Which of 12 films with (010) faces has a work function of 4.40 eV within 0.04 eV? The work function is calculated with PBEsol in GPAW, one candidate at a time. The mean nearest-neighbour distance of each candidate, known from earlier calculations, is listed below.

```json
[
  {"candidate": "VGeSn(010)", "crystal structure": "Fdd2", "film": "9.0 Å", "mean nearest-neighbour distance (Å)": 2.59},
  {"candidate": "Ta2Se2O3(010)", "crystal structure": "–", "film": "13 Å, Se at the surface", "mean nearest-neighbour distance (Å)": 2.11},
  {"candidate": "NbMn(010)", "crystal structure": "Cmmm", "film": "11.1 Å", "mean nearest-neighbour distance (Å)": 2.53},
  {"candidate": "HfNb2MoC4(010)", "crystal structure": "C2/m", "film": "4.7 Å", "mean nearest-neighbour distance (Å)": 2.13},
  {"candidate": "Al3Ni2Pt(010)", "crystal structure": "Cmmm", "film": "18.5 Å", "mean nearest-neighbour distance (Å)": 2.50},
  {"candidate": "IrAs2(010)", "crystal structure": "P2_1/c", "film": "12.2 Å", "mean nearest-neighbour distance (Å)": 2.41},
  {"candidate": "MnFeB2(010)", "crystal structure": "Pmc2_1", "film": "8.1 Å", "mean nearest-neighbour distance (Å)": 1.92},
  {"candidate": "CuSe2(010)", "crystal structure": "Pnnm", "film": "6.1 Å", "mean nearest-neighbour distance (Å)": 2.42},
  {"candidate": "Ba2SiGe(010)", "crystal structure": "–", "film": "8 Å, Si at the surface", "mean nearest-neighbour distance (Å)": 2.93},
  {"candidate": "Si2Ge2SnC(010)", "crystal structure": "Imm2", "film": "7.7 Å", "mean nearest-neighbour distance (Å)": 2.24},
  {"candidate": "InS(010)", "crystal structure": "Pnnm", "film": "21.3 Å", "mean nearest-neighbour distance (Å)": 2.54},
  {"candidate": "Zn2Al2Sn(010)", "crystal structure": "–", "film": "14 Å, Sn at the surface", "mean nearest-neighbour distance (Å)": 2.75}
]
```

For films with (010) faces, earlier results indicate that the work function is mostly smaller where the mean nearest-neighbour distance is larger. This guides the choice. First, MnFeB2(010) is calculated, giving 4.91 eV. Since the result is too high, we turn to a larger mean nearest-neighbour distance and take HfNb2MoC4(010) (2.13 Å). It gives 4.06 eV. A linear estimate from the last two results places the target at a mean nearest-neighbour distance of about 2.05 Å. The closest remaining candidate is Ta2Se2O3(010), at 2.11 Å, which gives 4.40 eV. This result is within tolerance of the target, so this is the crystal sought.